## Finding a wanted band gap among crystals that contain gallium

The aim is to find, among 8 crystals that contain gallium, a crystal whose band gap is 1.3 eV within 0.2 eV. We use r2SCAN in the unnamed plane-wave code and calculate one candidate at a time. Structure relaxation had been done separately, with PBEsol. For guidance, the table below gives the known mean atomic mass of each candidate.

| candidate | structure | mean atomic mass (u) |
|---|---|---|
| AlGaO3 | R3c | 29 |
| Sc2Ga2SiO8 | C2/m | 30 |
| AlGaIn2As4 | Cm | 78 |
| SrZnGaPt | R3m | 104 |
| YGaN2 | P3m1 | 47 |
| AlGa3As2N2 | Cm | 52 |
| EuAlGa2Pt | Imm2 | 103 |
| Ga2AsP | R3m | 61 |

Among crystals that contain gallium, a higher mean atomic mass has in earlier results mostly gone with a smaller band gap, and we use this to pick the next candidate.

First we calculate Sc2Ga2SiO8 and obtain 4.0 eV.

Since the value is too high, we move to Ga2AsP, which has a higher mean atomic mass (61 u). The result is 1.5 eV.

So this is the crystal that matches the target of 1.3 eV, and the search ends.